Out of 11 crystals of space group R3m, I want one whose maximum zone-centre phonon frequency without LO shift comes to 685.2 cm⁻¹ within 20.0 cm⁻¹. The calculations use rev-vdW-DF2 in CP2K, and I do them for one candidate at a time. I collected the volume per atom of the candidates from earlier calculations in the following table.

| candidate | volume per atom (Å³) |
|---|---|
| LiInTe2 | 33.33 |
| GeSnTeSe | 28.90 |
| HfTiC2 | 14.47 |
| In2TeSe | 33.60 |
| Al2TeC | 19.56 |
| BiSbSe3 | 28.71 |
| SrSnS3 | 24.77 |
| ScGeBiTe4 | 31.46 |
| Al5As3P2 | 22.36 |
| Zn2Cd2Te3Se | 31.13 |
| ZnPb3Se3S | 32.61 |

Earlier results for crystals of space group R3m show that those with a larger volume per atom mostly have a lower maximum zone-centre phonon frequency without LO shift. This relation guides the choice among the candidates.

First run: SrSnS3, giving 272.8 cm⁻¹.

Below the target, so next comes Al2TeC, whose volume per atom is smaller at 19.56 Å³. It gives 677.2 cm⁻¹.

That matches the target of 685.2 cm⁻¹, and the search ends after two runs.